We look for the thickness of a film with (11-20) faces at which Mg4Se3S (P-6m2) has a band gap of 2.039 eV. A difference of 0.020 eV is allowed. The runs use LDA in VASP 6.6.1. We did not relax the structures again. They had been relaxed with r2SCAN before. Only a fixed set of settings can be used. These are 4.5, 6.7, 8.9 and 11.1 Å.

At 6.7 Å, the first run gives 2.153 eV. The result is too high, and one run cannot tell us which way to move. At 11.1 Å we get 2.039 eV. This is close enough to 2.039 eV. The search ends after two runs.